The target is a formation energy of -0.221 eV/atom, within 0.050 eV/atom, among 10 crystals that contain tantalum. Calculations with PBE in VASP 6.6.1 were done for one candidate at a time. The mean atomic mass was already available for all the candidates and is listed below.

```json
[
  {"candidate": "TaFe2 (P6_3/mmc)", "mean atomic mass (u)": 97.5},
  {"candidate": "Ta3Mo3N4 (P4mm)", "mean atomic mass (u)": 88.7},
  {"candidate": "TaRu3N4 (P-3m1)", "mean atomic mass (u)": 67.5},
  {"candidate": "TaNb2Co8Ni (Pmm2)", "mean atomic mass (u)": 74.7},
  {"candidate": "Ta6AuSb (Pm-3)", "mean atomic mass (u)": 175.6},
  {"candidate": "TaIr (P4/mmm)", "mean atomic mass (u)": 186.6},
  {"candidate": "KTaO3 (R3m)", "mean atomic mass (u)": 53.6},
  {"candidate": "Ta2V2CN3 (Fmm2)", "mean atomic mass (u)": 64.7},
  {"candidate": "TaMnP (P4/nmm)", "mean atomic mass (u)": 89.0},
  {"candidate": "ZrTaNbN3 (C2/m)", "mean atomic mass (u)": 67.9}
]
```

In earlier results for crystals that contain tantalum, the mean atomic mass and the formation energy mostly rise together, with a higher mean atomic mass going with a higher formation energy, and this guided the choice.

I began with Ta2V2CN3, which gives -0.883 eV/atom.

The value is below the target, so the next candidate has a higher mean atomic mass. This is TaFe2 (97.5 u), which gives -0.204 eV/atom.

This is within the tolerance, so this crystal is the one that was being looked for.